The task is to identify which of 8 crystals with the wurtzite structure has a band gap of 2.33 eV, within 0.10 eV. The band gap is calculated with HSE06 in VASP, one candidate at a time. Structural relaxation was carried out beforehand with a different method, PBEsol.

As a basis for the selection, the table lists the previously known mean atomic mass of each candidate.

```
candidate,mean atomic mass (u)
CuI,95.2
InSb,118.3
HgTe,164.1
BiSb,165.4
BeSe,44.0
AgH,54.4
CdO,64.2
MgTe,76.0
```

Among crystals with the wurtzite structure, a higher mean atomic mass has in earlier results mostly gone with a smaller band gap, and the selection is guided accordingly.

The search begins with BiSb, which gives 0.00 eV. Since the result is too low, the search moves to a lower mean atomic mass. The candidate MgTe, whose mean atomic mass is 76.0 u, gives 3.29 eV. The last two results, joined by a straight line, point to a mean atomic mass of about 102.1 u. Calculation for the nearest remaining candidate, CuI with 95.2 u, returns 2.73 eV. According to a linear estimate based on the last two results, the target corresponds to a mean atomic mass of about 108.9 u. InSb, at 118.3 u, is the closest candidate remaining and gives 0.45 eV. The screening stops here without a result. Taken together, the computed values and the selection rule indicate a mean atomic mass between 95.2 u and 118.3 u for the wanted crystal, and none of the candidates still untried lies in that range. The value closest to the target of 2.33 eV was 2.73 eV, obtained for CuI.